Picking one of the crystals that contain iron by its density

Among 12 crystals that contain iron, we looked for one with a density of 16.4 g/cm³, within 0.4 g/cm³. The density was calculated with LDA in GPAW 26.7.0, candidate by candidate.

The mean atomic mass did not need calculating. It was known for all candidates, as follows.

\begin{tabular}{lr}
\hline
candidate & mean atomic mass (u) \\
\hline
MnFe2 (CdI2 type) & 56 \\
FeOs2Sn (Heusler) & 139 \\
FeCoNi2 (C2/m) & 58 \\
VFeO4 (Cmmm) & 28 \\
LuFe4P12 (Im-3) & 45 \\
GaFeCo2 (Heusler) & 61 \\
BaFe2S4 (I4/m) & 54 \\
FeSb (NiAs type) & 89 \\
FePd (CsCl type) & 81 \\
Ba2TaFeO6 (P4/mmm) & 61 \\
FeW3 (R-3m) & 152 \\
SrCaFe4As4 (Cmmm) & 65 \\
\hline
\end{tabular}

For crystals that contain iron, earlier data linked mean atomic mass and density. A higher mean atomic mass mostly came with a higher density. That guided which candidate we tried.

First came SrCaFe4As4. Its density was 6.7 g/cm³. This was too low. We picked FeW3, with a higher mean atomic mass of 152 u. The result was 17.6 g/cm³. A straight line through the last two results put the target at a mean atomic mass of about 142 u. Of the crystals left, FeOs2Sn came nearest, with 139 u. It gave 16.1 g/cm³. This was the one. It met the target of 16.4 g/cm³, and the search ended after three runs.